The question is which strain along [1-100] under uniaxial stress brings the density of TiNbAlC (P-3m1) to 5.39 g/cm³ within 0.01 g/cm³. It is answered by runs with LDA in VASP. The available settings are limited to -1.2, 0, +1.2 and +2.4 %.

The search starts at 0 %. The result is 5.43 g/cm³. So far the value is too high. It is known that stretching a crystal usually lowers its density. This points to +1.2 % as the next setting. The result is 5.39 g/cm³. This is within the tolerance of the target. The search ends with two runs in total.